### A screen of crystals that contain arsenic for a chosen Young's modulus

The task: find, among 13 crystals that contain arsenic, one with a Young's modulus of 71.6 GPa, to within 2.0 GPa. Each candidate is calculated separately with PBEsol in the unnamed plane-wave code. The table lists the volume per atom for each candidate. These values come from earlier calculations.

```json
[
  {"candidate": "GaInBiAs", "structure": "R3m", "volume per atom (Å³)": 30.1},
  {"candidate": "Al3Sb2As", "structure": "Imm2", "volume per atom (Å³)": 26.9},
  {"candidate": "Al2In2BiAs3", "structure": "Pm", "volume per atom (Å³)": 27.5},
  {"candidate": "Cu2AgAsSe4", "structure": "I-42m", "volume per atom (Å³)": 22.2},
  {"candidate": "MgBeGe2As4", "structure": "I-4", "volume per atom (Å³)": 22.0},
  {"candidate": "MgGeAsP", "structure": "I2_12_12_1", "volume per atom (Å³)": 23.2},
  {"candidate": "AlGa2In3As6", "structure": "P3m1", "volume per atom (Å³)": 25.4},
  {"candidate": "Al4CdAs4Se", "structure": "R3m", "volume per atom (Å³)": 23.7},
  {"candidate": "Al2Ga2SbAs2P", "structure": "P2", "volume per atom (Å³)": 23.5},
  {"candidate": "Al6SbAs3P2", "structure": "P3m1", "volume per atom (Å³)": 23.0},
  {"candidate": "Ga2AsP", "structure": "P-4m2", "volume per atom (Å³)": 21.3},
  {"candidate": "AlGa3In2As6", "structure": "P3m1", "volume per atom (Å³)": 24.5},
  {"candidate": "Ga6AsPN4", "structure": "P3m1", "volume per atom (Å³)": 14.3}
]
```

Earlier results for crystals that contain arsenic show that a larger volume per atom mostly goes with a lower Young's modulus. This guides the choice.

We calculate Al3Sb2As first. It gives 80.9 GPa. The result is above the target. Next: a crystal with a larger volume per atom, namely Al2In2BiAs3 (27.5 Å³). Result: 71.5 GPa. So the search ends with this crystal, close enough to 71.6 GPa.